We look for a maximum zone-centre phonon frequency without LO shift of 615.1 cm⁻¹, to within 20.0 cm⁻¹, among 12 crystals that contain hafnium, calculating the candidates one by one with PET-OMAD-S in UPET 0.3.1. For every candidate we already know the mean atomic mass, given in the following table.

| candidate | structure | mean atomic mass (u) |
|---|---|---|
| HfCu | R-3m | 121.02 |
| HfTe2 | Fd-3m | 144.56 |
| HfTiN | Cmmm | 80.12 |
| Zr3Hf2NbN6 | P3m1 | 67.30 |
| Hf2HgN2 | P4mm | 117.12 |
| ZrHfTi2N4 | Cmmm | 52.68 |
| HfWO4 | Pc | 71.05 |
| Ba2HfSe4 | I4/mmm | 109.86 |
| Hf2SN | P4/mmm | 100.76 |
| CaLi2HfSn4 | P4/mmm | 88.41 |
| MgHfBi2 | R-3m | 155.19 |
| HfWO5 | I4mm | 63.19 |

Within crystals that contain hafnium, earlier results show the mean atomic masses and maximum zone-centre phonon frequencies without LO shift mostly moving in opposite directions, with a higher mean atomic mass usually meaning a lower maximum zone-centre phonon frequency without LO shift. This is what guides our choice.

Starting with ZrHfTi2N4, we get 657.3 cm⁻¹. That is too high, so next comes a crystal with a higher mean atomic mass: Zr3Hf2NbN6, whose mean atomic mass is 67.30 u. It gives 637.4 cm⁻¹. The straight line through the last two results meets the target at a mean atomic mass of about 83.68 u, so HfTiN, with 80.12 u, comes next. It gives 605.4 cm⁻¹. This is the crystal we were looking for, and the search ends here.